The question here concerns MgZn3O4 (P3m1): what share of Mg replaced by Sn brings its density to 5.118 g/cm³, give or take 0.050 g/cm³? Calculations with MACE-MPA-0, carried out in MACE, provide the answer. A run is possible at each of 0, 33.3, 66.7 and 100 %, and these are the only settings we can use.

The first run, at 0 %, gives 4.781 g/cm³. An extreme setting was used for the first run, and the value it produced is too low. This leaves settings on one side only, and the natural next step is 33.3 %. That run gives 5.094 g/cm³. That is within the tolerance around the target of 5.118 g/cm³, which brings the search to an end.